A screen of crystals that contain barium by band gap

The question here is which of 13 crystals that contain barium reaches a band gap of 1.56 eV, give or take 0.10 eV. We calculated the band gap one candidate at a time, using RPBE in SIESTA. For the crystal structures we relied on a previous relaxation done with PBE. The table below lists the mean atomic mass of each candidate, which we already know.

<table>
<tr><th>candidate</th><th>structure</th><th>mean atomic mass (u)</th></tr>
<tr><td>BaCo2CO</td><td>Fmmm</td><td>56.6</td></tr>
<tr><td>BaSrTa2O6</td><td>P4/mmm</td><td>68.3</td></tr>
<tr><td>BaSrZr2O6</td><td>Imm2</td><td>50.3</td></tr>
<tr><td>BaZrSb6</td><td>C2/m</td><td>119.9</td></tr>
<tr><td>BaFeCuAs2</td><td>I-4m2</td><td>81.3</td></tr>
<tr><td>BaTiAl2O6</td><td>R32</td><td>33.5</td></tr>
<tr><td>Ba2HfTiO6</td><td>Pmm2</td><td>59.7</td></tr>
<tr><td>Ba3SbN</td><td>P6_3/mmc</td><td>109.6</td></tr>
<tr><td>BaZrAl2O6</td><td>R32</td><td>37.9</td></tr>
<tr><td>BaHfAl2O6</td><td>R32</td><td>46.6</td></tr>
<tr><td>BaZnSbF</td><td>P4/nmm</td><td>85.9</td></tr>
<tr><td>BaMnO3</td><td>cubic perovskite</td><td>48.1</td></tr>
<tr><td>BaFe4Sb12</td><td>Im-3</td><td>107.2</td></tr>
</table>

Among crystals that contain barium, earlier results show that a smaller band gap is mostly found where the mean atomic mass is higher. This guided our choice. For Ba3SbN, our first candidate, we get a band gap of 0.83 eV. That falls short of the target. Moving to a lower mean atomic mass, we tried BaZnSbF at 85.9 u, which gives 0.00 eV. Against our rule of thumb, BaZnSbF ends up further from the target. This shows that the mean atomic mass is not the only thing that counts, so we continued the search. Since the result falls short of the target, the next candidate is chosen with a lower mean atomic mass. This is BaCo2CO, with a mean atomic mass of 56.6 u, and its calculation yields 0.00 eV. Since this is too low, the next candidate should have a lower mean atomic mass. We chose BaTiAl2O6 (33.5 u) and got 1.61 eV. So this is the crystal we were looking for.